We look for the biaxial strain in the (001) plane at which Nb3Rh (Pm-3n) has a volume per atom of 16.27 Å³, within 0.04 Å³, using PBEsol in VASP. The set of possible settings is limited to -1.6, -0.8, 0, +0.8 and +1.6 %.

We start at +1.6 % and obtain 17.01 Å³.
Because stretching a crystal usually gives it more volume, a value that is too high calls for 0 % next. This run gives 16.63 Å³.
A straight line through the two latest results hits the target at about -1.52 %. The closest setting is -1.6 %, with a result of 16.26 Å³.
This meets the target of 16.27 Å³ within the tolerance, so no further runs are needed. In total the search took three runs.